To identify a crystal with a density of states near the Fermi level of 0.96 states/eV per atom (tolerance 0.03 states/eV per atom) among 8 crystals with the Heusler structure, candidates were calculated sequentially with PBE in GPAW 26.7.0. Values of volume per atom for each candidate, from earlier calculations, are listed below.

| candidate | volume per atom (Å³) |
|---|---|
| LiIn2Rh | 17.370 |
| MnFe2Ge | 11.591 |
| LiGa2Pd | 14.823 |
| Ga2AuPd | 16.247 |
| Al2CdPd | 16.780 |
| AlRu2Mo | 14.288 |
| VCo2Pb | 14.357 |
| MnGaNi2 | 12.255 |

The selection uses a trend from earlier results for crystals with the Heusler structure: where the volume per atom is larger, the density of states near the Fermi level is mostly lower. For Al2CdPd, the first candidate, the calculated density of states near the Fermi level is 0.57 states/eV per atom. The result falls short of the target. The next candidate has a smaller volume per atom: AlRu2Mo (14.288 Å³), which gives 0.97 states/eV per atom. This meets the target of 0.96 states/eV per atom, so the search ends with this crystal after two runs.